The task was to find a crystal with a band gap of 1.3 eV, within 0.2 eV, among 15 crystals that contain calcium. Calculations used PBE+D3(BJ) in the unnamed plane-wave code, one crystal after another.

Earlier calculations gave the mean nearest-neighbour distance of each candidate. The table lists them.

| candidate | mean nearest-neighbour distance (Å) |
|---|---|
| CaMgCl4 (P-3m1) | 2.63 |
| CaMg2HgO4 (R3m) | 2.23 |
| CaTe3N (R-3) | 2.29 |
| Sr2CaCu2Sb2O8 (I4/mmm) | 2.12 |
| CaSe3N (R-3) | 2.09 |
| Ca3MgCl8 (C2/m) | 2.61 |
| Sr2CaFe2Sb2O8 (I4/mmm) | 2.11 |
| CaCdBr4 (P2/m) | 2.82 |
| CaCdI4 (P2/m) | 3.04 |
| CaPb3I8 (P-3m1) | 3.17 |
| Sr2CaZn2Sb2O8 (I4/mmm) | 2.14 |
| Sr2CaCu2As2O8 (I4/mmm) | 2.05 |
| CaCdCu2Sn4O8 (I4mm) | 2.12 |
| CaPbI4 (P2/m) | 3.15 |
| CaAsTe3 (R-3) | 2.68 |

For crystals that contain calcium, earlier data linked mean nearest-neighbour distance and band gap. A larger mean nearest-neighbour distance mostly came with a larger band gap. That guided which candidate we tried.

A first calculation on CaPb3I8 gave a band gap of 2.6 eV.

Too high. The next candidate needed a smaller mean nearest-neighbour distance. CaCdI4 had 3.04 Å and gave 2.3 eV.

From the last two results, a straight line pointed to a mean nearest-neighbour distance near 2.61 Å. We took Ca3MgCl8, whose mean nearest-neighbour distance was 2.61 Å. It gave 4.9 eV.

The result for Ca3MgCl8 moved away from the target. This went against the rule of thumb. So mean nearest-neighbour distance was not all that counted. The search went on. With the result above the target, I move to Sr2CaCu2As2O8, whose mean nearest-neighbour distance of 2.05 Å is smaller. The calculation gives 0.0 eV.

A straight line through the last two results put the target at a mean nearest-neighbour distance of about 2.20 Å. Of the crystals left, CaMg2HgO4 came nearest, with 2.23 Å. It gave 1.3 eV.

This was the one. It met the target of 1.3 eV, and the search ended after five runs.